Using PBEsol in VASP 6.6.1, we search for the biaxial strain in the (010) plane at which MnFeNiPt (Pmmm) has a maximum atomic spin moment of 2.755 μB, to within 0.008 μB. Calculations are available only at -1.5, 0, +1.5 and +3 %.

Starting at +1.5 %, we obtain 2.682 μB. With the value too low and only one point available, the direction is unclear. A second run at −1.5 % gives 2.593 μB. From the last two runs, a linear estimate puts the target at about +4.0 %. The closest available setting is +3 %, which gives 2.757 μB. This value falls within the tolerance, and no further runs are needed.

The table below lists every run described above, in chronological order.

```
strain (%)	max. spin moment of an atom (μB)
1.5	2.682
-1.5	2.593
3	2.757
```